For GaInSb2 (Pmmn), we look for the pressure at which the density comes to 7.654 g/cm³, allowing a deviation of 0.070 g/cm³. Each run uses PBEsol in VASP 6.6.1. Calculations are available only at the following settings: 0, 2, 4, 6 and 8 GPa.

To start, we try 0 GPa, which gives 5.942 g/cm³. Physics tells us that pressure raises the density. With the current value too low, the search moves to 2 GPa, which gives 7.215 g/cm³. The last step helped but did not go far enough. At 4 GPa the result is 7.424 g/cm³. Drawing a straight line through the last two points gives an estimate of about 6.2 GPa. We run the nearest setting, 6 GPa, and get 7.622 g/cm³. We have reached the target of 7.654 g/cm³ within the tolerance, so we stop.

Each run described so far appears in the following table, in order of execution.

| pressure (GPa) | density (g/cm³) |
|---|---|
| 0 | 5.942 |
| 2 | 7.215 |
| 4 | 7.424 |
| 6 | 7.622 |